We looked for the biaxial strain in the (0001) plane at which the density of NbWSe2S2 (P3m1) comes to 7.205 g/cm³, give or take 0.020 g/cm³. All runs were done with PBE+D3(BJ) in VASP. The available runs cover -2.4, -1.6, -0.8 and 0 %, and nothing in between or beyond.

At -0.8 %, the first result is 7.298 g/cm³. The value so far is too high. Since stretching a crystal usually lowers its density, the next setting to try is 0 %, which gives 7.197 g/cm³.

That result is within the tolerance, which ends the search. An interpolation between the runs puts the exact value of 7.205 g/cm³ at about -0.063 %.